Which of 12 crystals of space group Pc has a band gap of 1.1 eV, within 0.2 eV? The band gap is calculated with GLLB-SC in GPAW for one candidate at a time. The crystal structures were relaxed beforehand with PBEsol. The mean atomic mass of each candidate is already known:

```json
[
  {"candidate": "NaInI2O6", "mean atomic mass (u)": 49},
  {"candidate": "AlGaAsP", "mean atomic mass (u)": 51},
  {"candidate": "ZrTiO4", "mean atomic mass (u)": 34},
  {"candidate": "GeSeS", "mean atomic mass (u)": 61},
  {"candidate": "Ga4As3P", "mean atomic mass (u)": 67},
  {"candidate": "Mg2GeSnN4", "mean atomic mass (u)": 37},
  {"candidate": "HfTiO4", "mean atomic mass (u)": 48},
  {"candidate": "Fe2GeSeS2", "mean atomic mass (u)": 55},
  {"candidate": "PdPtI4", "mean atomic mass (u)": 135},
  {"candidate": "ZrHfO4", "mean atomic mass (u)": 56},
  {"candidate": "PdPtBr4", "mean atomic mass (u)": 104},
  {"candidate": "SiGeO4", "mean atomic mass (u)": 27}
]
```

For crystals of space group Pc, earlier results indicate that band gaps mostly fall as mean atomic masses rise. Candidates are chosen accordingly.

Starting with ZrHfO4, the calculation gives 7.1 eV.

Above target. PdPtBr4, whose mean atomic mass is higher at 104 u, gives 1.9 eV.

A candidate with a higher mean atomic mass should bring the value down. The next one is PdPtI4, whose mean atomic mass is 135 u, and it gives 1.2 eV.

This crystal matches the target of 1.1 eV. The search ends after three runs.